Using PBE in VASP, I looked for the biaxial strain in the (0001) plane at which the strain normal to the plane of ZrHfMo2N4 (P-6m2) equals 0.63 % to within 0.10 %. The settings available to me were limited to -2, -1, +1 and +2 %.

I started at -2 % and got 1.15 %. So far the value was too high. It is well established that a crystal that is stretched in a plane usually gets thinner across it, so the next setting to try was +1 %, and it gave -0.54 %. By a straight line through the last two points, the target should lie around -1.1 %. At -1 %, the nearest setting, the result is 0.57 %. This falls within the tolerance, and I stopped there.

I have gathered all of these runs in the table that follows, listed in the order I ran them.

```
strain (%)  normal strain (%)
-2                       1.15
1                       -0.54
-1                       0.57
```